What biaxial strain in the (001) plane brings the volume per atom of Si3Ge2SnN8 (Pm) to 12.151 Å³, within 0.020 Å³? This was settled by calculations with PET-OMAD-S, using UPET 0.3.1. Runs can only be carried out at the following settings: 0, +1.2, +2.4 and +3.6 %.

First, a run at 0 % was made, giving 11.955 Å³.

It is known that stretching a crystal usually gives it more volume. With the current value too low, the search was therefore moved to +2.4 %, where 12.270 Å³ was found.

From a straight line through the last two runs, the target is expected at about +1.5 %. The closest available setting is +1.2 %, and it gave 12.149 Å³.

With this result the target of 12.151 Å³ is reached within the tolerance, and the search was ended after three runs.